# Search over biaxial strain in the (100) plane for a target strain normal to the plane in SiGe2Sn (Pm)

The task was to find the biaxial strain in the (100) plane at which the strain normal to the plane of SiGe2Sn (Pm) reached 1.795 %, within 0.200 %. This was determined with SevenNet-0 calculations in SevenNet 0.13.0. Runs were possible only at -1.5, -0.75, +0.75 and +1.5 %.

The first run, at +1.5 %, gave -1.782 %. The last result was too low. The next setting, +0.75 %, was chosen on the side indicated by the fact that a crystal that is stretched in a plane usually gets thinner across it. It gave -0.887 %. By linear estimate from the two latest runs, the target lay near -1.50 %. The next run used -1.5 % and gave 1.743 %. This satisfied the target value, 1.795 %, within the tolerance. The search was stopped after three runs.